Which thickness of a film with (110) faces gives CdO (zinc blende) an electron affinity of 5.187 eV, within 0.020 eV? This is determined with PBE in VASP. No settings other than 5.5, 7.3, 9.1 and 10.9 Å are available for runs.

The search starts at 7.3 Å, with a result of 5.014 eV. The result lies below the target, and a single run gives no direction. The run at 5.5 Å gives 4.708 eV. Moving the other way, to 9.1 Å, gives 5.078 eV. Not far enough yet. A run further on, at 10.9 Å, yields 5.197 eV. This is within the tolerance. The search is complete after four runs.